We want the strain along [001] under uniaxial stress at which AlAs (zinc blende) has a basal-plane lattice thermal conductivity at 300 K of 73.08 W/(m K), give or take 0.10 W/(m K). I used PBEsol in VASP 6.6.1 to find it. Any run would have to use one of -1.6, -0.8, +0.8 and +1.6 %.

Starting at −0.8 %, I got 74.25 W/(m K).

The value is above the target. With a single run the direction is unclear, so I tried +1.6 %. That gives 71.93 W/(m K).

Drawing a straight line through the last two points puts the target near +0.41 %. The nearest setting I can use is +0.8 %. It gives 73.06 W/(m K).

That is close enough to the target of 73.08 W/(m K), and I stopped there.

Here are all the runs, in the order I made them.

| strain (%) | basal-plane lattice thermal conductivity at 300 K (W/(m K)) |
|---|---|
| −0.8 | 74.25 |
| 1.6 | 71.93 |
| 0.8 | 73.06 |